# Searching among crystals that contain selenium for a target formation energy

Which of 11 crystals that contain selenium has a formation energy of -0.2543 eV/atom, within 0.0300 eV/atom? The formation energy is calculated for one candidate at a time, with SevenNet-0+D3(BJ) in SevenNet 0.13.0. Values of the mean nearest-neighbour distance from earlier calculations are available for all candidates and are listed below.

| candidate | structure | mean nearest-neighbour distance (Å) |
|---|---|---|
| CdHg5Se6 | Pm | 2.671 |
| MoSeS | R3m | 2.452 |
| Na3AlSiSe | Ima2 | 2.730 |
| ScBi2SbTe4Se2 | Pm | 2.888 |
| Ga6In2Se5S3 | P3m1 | 2.469 |
| Cd4TeSeS2 | P3m1 | 2.590 |
| ScSb3Te3Se3 | R3m | 2.876 |
| HfSn3SeS7 | P3m1 | 2.582 |
| Ga4TeSeS2 | P3m1 | 2.438 |
| Bi2Sb2Te5Se | R3m | 3.038 |
| Mg3ZnCd2Se6 | P1 | 2.538 |

In earlier results for crystals that contain selenium, the mean nearest-neighbour distance and the formation energy mostly rise together: a larger mean nearest-neighbour distance goes with a higher formation energy. This is used to select the next candidate.

The calculation for Cd4TeSeS2, the first candidate, yields -0.5504 eV/atom. Too low. We move to a larger mean nearest-neighbour distance and take ScSb3Te3Se3, whose mean nearest-neighbour distance is 2.876 Å. The result is -0.5580 eV/atom. This departs from the rule of thumb: ScSb3Te3Se3 lies further from the target. The mean nearest-neighbour distance is thus not the only factor, and the search proceeds. Since the value lies below the target, Bi2Sb2Te5Se follows, with its larger mean nearest-neighbour distance of 3.038 Å. It yields -0.2345 eV/atom. This crystal is therefore the one that was sought, and the search ends here.